We have been determining, by calculation with r2SCAN+D3(BJ) in VASP, which biaxial strain in the (100) plane gives W2SeS3 (Cm) a density of 7.92 g/cm³ to within 0.02 g/cm³. The calculations could only be carried out at -1.2, 0, +1.2 and +2.4 %, so the answer has to be read from these settings.

Our starting point was 0 %, where the calculation gave 8.06 g/cm³. The value obtained so far was too high, and since stretching a crystal usually lowers its density, the search moved to +1.2 %, which gave 7.92 g/cm³. That is close enough to the target of 7.92 g/cm³, and no further runs were needed.